Selection of crystals of two elements by band gap

This entry searches 10 crystals of two elements for a band gap of 0.853 eV, allowing a deviation of 0.200 eV. Each candidate is calculated separately with EV93 in VASP. The crystal structures had previously been relaxed with HSE06+D3, and these calculations were made on the relaxed structures.

Known in advance for all candidates is the mean atomic mass, as listed here:

```
candidate          mean atomic mass (u)
CO2 (rutile)                      14.67
HfSe2 (CdI2 type)                112.14
CO2 (Pbcn)                        14.67
CO2 (Pa-3)                        14.67
SO2 (Aea2)                        21.35
Sb2Se3 (Pnma)                     96.09
CS2 (Pbcn)                        25.38
HgO (Pnma)                       108.29
CO2 (Cmce)                        14.67
CO2 (P4_2/mnm)                    14.67
```

Earlier results for crystals of two elements show that those with a higher mean atomic mass mostly have a smaller band gap. This guides the choice of candidates.

The search begins with HgO. Its band gap is calculated to be 1.555 eV. A higher mean atomic mass is called for, as the last value was too high. For HfSe2, with a mean atomic mass of 112.14 u, the calculation gives 0.727 eV. This crystal therefore meets the requirement, and the search ends.